Calculations with r2SCAN+D3(BJ) in VASP are used to find, among 8 crystals with the cubic perovskite structure, one whose minimum direct gap is 1.91 eV within 0.09 eV. Candidates are taken one at a time. The following table lists the volume per atom of the candidates, drawn from calculations carried out earlier.

| candidate | volume per atom (Å³) |
|---|---|
| CsCdCl3 | 28.63 |
| RbCdCl3 | 27.97 |
| CsSnBr3 | 38.98 |
| CsPbCl3 | 35.69 |
| RbSnCl3 | 33.10 |
| CsPbI3 | 49.87 |
| CsPbF3 | 22.34 |
| CsPbBr3 | 40.98 |

Among crystals with the cubic perovskite structure, a larger volume per atom has mostly gone with a smaller minimum direct gap in earlier results, and the choice of candidates is guided by this.

Beginning with CsPbF3, the result is 3.13 eV. Too high, so the search moves to a larger volume per atom. CsPbCl3, at 35.69 Å³, yields 2.37 eV. On a straight line through the two latest results, the target corresponds to a volume per atom of about 43.77 Å³. Among the remaining candidates CsPbBr3 is nearest, with 40.98 Å³. Its value is 1.96 eV. This crystal matches the target within the tolerance and is the one sought.